Finding the biaxial strain in the (10-10) plane that gives GaInN2 (P3m1) a chosen maximum zone-centre phonon frequency without LO shift

In this example, the question is at which biaxial strain in the (10-10) plane the maximum zone-centre phonon frequency without LO shift of GaInN2 (P3m1) reaches 638.1 cm⁻¹, within 1.0 cm⁻¹. To answer it, we run calculations with PET-MAD-S 1.6 in UPET. You cannot pick any value you like here. Runs are possible at 0, +0.5, +1 and +1.5 %, and at no other settings.

Our first try is at 0 %, and it gives 659.9 cm⁻¹. The first run already used a setting at the end of the range, and its value came out too high. That leaves only the settings on one side of it, so the next run uses +1 %. It gives 645.8 cm⁻¹. A straight line through the last two runs reaches the target at about +1.55 %. The nearest available setting is +1.5 %, which gives 638.6 cm⁻¹. That is within the tolerance of the target, so the search is finished.